**Films that contain tellurium: search for a prescribed ionisation energy**

From a set of 11 films that contain tellurium, a crystal with an ionisation energy of 5.317 eV is sought, with a tolerance of 0.050 eV. The ionisation energy is computed for one candidate at a time using PBEsol in GPAW 26.7.0. The atomic positions and cell parameters were fixed at the result of a preceding relaxation with PBE.

The following table gives the band gap of each candidate, taken from previous calculations.

\begin{tabular}{lrrr}
\hline
candidate & crystal structure & film & band gap (eV) \\
\hline
TeS3(111) & Im-3m & 9.6 Å & 0.16 \\
Zn4TeS3(10-10) & – & 13 Å, Te at the surface & 0.73 \\
ZnCdTe2(11-20) & R3m & 6.8 Å & 1.60 \\
MgCd3Te2Se2(11-20) & P3m1 & 4.5 Å & 2.50 \\
CdTe(11-20) & wurtzite & 4.7 Å & 2.20 \\
GaAuTe2(11-20) & R3m & 4.5 Å & 1.52 \\
Zn2Cd2Hg2Te3Se3(010) & – & 9 Å, Se at the surface & 0.85 \\
HgZnTe2(11-20) & P3m1 & 9.0 Å & 1.21 \\
RuTe2(001) & Pa-3 & 12.9 Å & 0.30 \\
Ge2Sb2Te5(010) & Cm & 6.1 Å & 0.74 \\
Cd3TeSeS(010) & Imm2 & 6.6 Å & 1.18 \\
\hline
\end{tabular}

For films that contain tellurium, previous results indicate that the ionisation energy is mostly higher where the band gap is larger. The next candidate is chosen on this basis.

MgCd3Te2Se2(11-20) is taken as the first candidate. The calculated ionisation energy is 5.810 eV.

As the result is too high, a candidate with a smaller band gap is taken next. For ZnCdTe2(11-20) (1.60 eV), the calculation gives 5.318 eV.

This crystal is therefore the one sought, and the search ends after two runs.